We ask what pressure brings the lattice parameter c of Bi2S2O (P4/nmm) to 12.57 Å, allowing a deviation of 0.04 Å. The answer is sought through calculations with CHGNet 0.3.0+D3(BJ) in the chgnet package. Only the settings 0, 2, 4 and 8 GPa are open to calculation, which means that the value in question has to be located within this fixed set.

The first run, at 0 GPa, gives 13.27 Å. It is known that pressure usually shortens the lattice parameters. With the current value too high, this fixes the side on which the search must continue, and the run with 2 GPa returned 13.01 Å. Drawing a straight line through the last two points, one expects the target near 5.4 GPa. The run at 4 GPa, the nearest setting to this, yields 12.84 Å. The last two runs, joined by a straight line, suggest that the target is reached at about 7.2 GPa. We therefore take 8 GPa, the nearest setting, and obtain 12.55 Å. The value is within the tolerance, so the search stops at this point.